I searched 8 crystals that contain niobium for a formation energy of −0.09 eV/atom within 0.02 eV/atom. The formation energy of each candidate was computed individually with MACE-MPA-0 in MACE 0.3.16. The table below lists the mean nearest-neighbour distance of each candidate, taken from earlier calculations.

```json
[
  {"candidate": "Nb5P6", "structure": "P6_3/mcm", "mean nearest-neighbour distance (Å)": 2.4774},
  {"candidate": "Nb7MoN8", "structure": "Pmm2", "mean nearest-neighbour distance (Å)": 2.1975},
  {"candidate": "YNbNi2Sn2", "structure": "R3m", "mean nearest-neighbour distance (Å)": 2.5723},
  {"candidate": "NbVCN", "structure": "R3m", "mean nearest-neighbour distance (Å)": 2.1189},
  {"candidate": "NbMo3", "structure": "P4/mmm", "mean nearest-neighbour distance (Å)": 2.7671},
  {"candidate": "TaNb2N5", "structure": "Cmc2_1", "mean nearest-neighbour distance (Å)": 2.0131},
  {"candidate": "ZrHfNb2Si8", "structure": "Imm2", "mean nearest-neighbour distance (Å)": 2.5508},
  {"candidate": "TiNbVN3", "structure": "C2/m", "mean nearest-neighbour distance (Å)": 2.0699}
]
```

The choice was guided by earlier results for crystals that contain niobium, in which a larger mean nearest-neighbour distance mostly came with a higher formation energy.

A first calculation for ZrHfNb2Si8 gave −0.51 eV/atom.

To bring the value up, I chose NbMo3, whose mean nearest-neighbour distance is larger at 2.7671 Å. Its result was −0.08 eV/atom.

With this result inside the tolerance, this crystal is the one sought, found after two runs.